This entry determines the share of As replaced by N at which Ga3In2As5 (C2) attains a bulk modulus of 109.7 GPa, within a tolerance of 5.0 GPa. The calculations use PET-MAD-S 1.6 and were run in UPET. Calculations can be performed only at the following settings: 0, 40, 60, 80 and 100 %.

At 80 %, the starting point, the result is 133.4 GPa.

The value exceeds the target. One run alone does not indicate the direction of change, so a further run follows at 100 %, giving 166.3 GPa.

Drawing a straight line through the two most recent results, one expects the target at roughly 66 %. At 60 %, the nearest setting to this, the value is 107.3 GPa.

This value lies within the tolerance, so no further runs are needed.